The search is among 16 crystals of space group Pmmm. The target is a band gap of 1.7 eV, within 0.2 eV. Calculations are made singly, with HSE06 in VASP. Relaxation of the structures was done beforehand, with r2SCAN. The mean atomic mass of each candidate is available beforehand. It is shown here.

```
candidate,mean atomic mass (u)
TiGeO4,30.75
SiGeSn2Te8,113.24
TaRuO4,57.67
Hg6Te3SeS2,144.12
Pb4Se3S,137.22
ZrTi3O8,30.23
YSc2AlN4,32.73
HfTiSi2O8,34.21
YSc2InN4,43.71
SiGeSn2O8,38.84
TaNb3O8,48.97
ZrHfSi2O8,37.82
BaSrHfTiO6,54.73
YSc2BN4,30.71
SrCaTiSnO6,39.03
MgHg3O4,86.26
```

For crystals of space group Pmmm, earlier results indicate that a higher mean atomic mass mostly goes with a smaller band gap. The candidates are chosen with this in mind.

First, SrCaTiSnO6 is calculated. The result is 4.4 eV. Too high a value is found. Next comes MgHg3O4, whose mean atomic mass is higher, at 86.26 u. The result is 0.0 eV. The target is placed at a mean atomic mass of about 68.01 u by a straight line. The nearest candidate left is TaRuO4, with 57.67 u. It gives 0.0 eV. The value is too low. The next candidate, YSc2InN4, has a lower mean atomic mass (43.71 u). For it, 1.7 eV is obtained. The target of 1.7 eV is met by this crystal. The search stops here.